Searching crystals that contain zinc for a target Debye temperature

Which of 10 crystals that contain zinc has a Debye temperature of 183.84 K, within 7.00 K? The Debye temperature is determined for one candidate at a time with SevenNet using SevenNet-0+D3(BJ). For all candidates the mean atomic mass is available in advance, as the following table shows.

```json
[
  {"candidate": "Zn6Te5Se (C2)", "mean atomic mass (u)": 92},
  {"candidate": "Zn3CdO4 (Cm)", "mean atomic mass (u)": 47},
  {"candidate": "Mg8ZnCdO10 (C2/m)", "mean atomic mass (u)": 27},
  {"candidate": "ZnGa2SiAs4 (I-42m)", "mean atomic mass (u)": 67},
  {"candidate": "ZnSe (P6_3mc)", "mean atomic mass (u)": 72},
  {"candidate": "ZnIn2Se4 (Aem2)", "mean atomic mass (u)": 87},
  {"candidate": "ZnAl2SiAs4 (I-42m)", "mean atomic mass (u)": 56},
  {"candidate": "ZnCd2O3 (Cmc2_1)", "mean atomic mass (u)": 56},
  {"candidate": "Sr2ZnTeO6 (C2/m)", "mean atomic mass (u)": 46},
  {"candidate": "ZnSe (wurtzite)", "mean atomic mass (u)": 72}
]
```

The choice of candidates was guided by earlier results for crystals that contain zinc, in which a higher mean atomic mass is mostly accompanied by a lower Debye temperature.

1. The search starts with ZnAl2SiAs4, for which the calculation gives 297.90 K.
2. Because the last value is too high, ZnSe (wurtzite) is chosen next for its higher mean atomic mass of 72 u, yielding 243.60 K.
3. Joining the last two results by a straight line suggests a mean atomic mass near 90 u. The nearest remaining candidate is Zn6Te5Se, with 92 u, for which the result is 176.69 K.
4. The linear estimate points to a mean atomic mass of about 90 u, and among the crystals still available ZnIn2Se4, at 87 u, lies closest. It gives 185.49 K.

As this result meets the target within the tolerance, this crystal is the one being looked for, and the search was complete after four runs.